For Bi4Te3Se3 (single layer), the biaxial strain in its plane giving an ionisation energy of 5.959 eV (within 0.005 eV) is determined by r2SCAN+D3(BJ) calculations in VASP 6.6.1. The crystal structures were relaxed beforehand with PBE. Calculations are available only at 0, +0.75, +1.5 and +2.25 %.

The first run, at 0 %, gives 5.883 eV. With the value of the first run too low at the extreme setting, the search can proceed in one direction only. It continues with +0.75 %, giving 5.922 eV. A straight line through the two latest results meets the target near +1.46 %, so +1.5 % is run next. It gives 5.957 eV. The result meets the target of 5.959 eV within tolerance, so the search stops here, after three runs.